Objective: a mean nearest-neighbour distance of 2.2959 Å ± 0.0030 Å for NiAs2 (Pnnm), reached by adjusting the thickness of a film with (100) faces. Method: MACE-MPA-0, run in MACE. Only 4.7, 7.1, 9.5 and 11.8 Å are available as settings for the runs.

Starting at 9.5 Å, the result is 2.3221 Å. This is too high, and the direction is not yet known. A second run at 4.7 Å gives 2.2777 Å. With the target bracketed by 4.7 Å and 9.5 Å, the intermediate setting 7.1 Å is chosen. It gives 2.2974 Å. The search ends here, since the result is close enough to the target. Total: three runs.